Our question is which of 11 crystals that contain tungsten has a formation energy equal to -0.451 eV/atom, within a tolerance of 0.060 eV/atom. We answer it by calculating one candidate at a time, with r2SCAN in VASP 6.6.1.

For each candidate, the volume per atom is known from earlier calculations and is shown below.

```json
[
  {"candidate": "TiWSi4", "structure": "P4/nmm", "volume per atom (Å³)": 13.724},
  {"candidate": "ZrHf2W3N6", "structure": "P3", "volume per atom (Å³)": 11.605},
  {"candidate": "W6Mo", "structure": "C2/m", "volume per atom (Å³)": 15.938},
  {"candidate": "HfTaWC", "structure": "P-6m2", "volume per atom (Å³)": 15.241},
  {"candidate": "WMoSe6", "structure": "P4mm", "volume per atom (Å³)": 34.841},
  {"candidate": "WS3", "structure": "ReO3 type", "volume per atom (Å³)": 25.252},
  {"candidate": "Ag2WO4", "structure": "spinel", "volume per atom (Å³)": 14.606},
  {"candidate": "TaNbW2C2N2", "structure": "Pm", "volume per atom (Å³)": 10.662},
  {"candidate": "Nb2WMo", "structure": "P2/m", "volume per atom (Å³)": 16.725},
  {"candidate": "HfWO4", "structure": "P4/nmm", "volume per atom (Å³)": 10.273},
  {"candidate": "NbWAs2P2", "structure": "Cm", "volume per atom (Å³)": 16.617}
]
```

For crystals that contain tungsten, earlier results suggest a simple rule: where the volume per atom is larger, the formation energy is mostly higher as well. We let this rule guide the search. We begin with WMoSe6. Its formation energy comes out as 0.081 eV/atom. The result exceeds the target. Following the rule of thumb, we move to a smaller volume per atom and calculate WS3, whose volume per atom is 25.252 Å³. The result is -0.027 eV/atom. This is too high, so we next choose a crystal with a smaller volume per atom: NbWAs2P2, whose volume per atom is 16.617 Å³. It gives -0.422 eV/atom. This is the crystal we were looking for, and the search ends here after three runs.